For PbBi2Se4 (single layer), the aim was to find the strain along the line at right angles to a shortest lattice vector under uniaxial stress at which the film height reaches 10.57 Å, to within 0.01 Å. The calculations were made with PET-OMAD-S in UPET. As it stands, we can compute results at 0, +1, +2 and +3 % and at no other settings.

A first run at +3 % gave a value of 10.41 Å. +1 % was tried next, because the first run, made at the end of the range of settings, gave a value that was too low and left candidates on one side only. It gave 10.52 Å. Drawing a straight line through the last two results, one arrives at about +0.1 %. The closest setting available is 0 %, and it gave 10.57 Å. With this result the target is met within the tolerance, after three runs.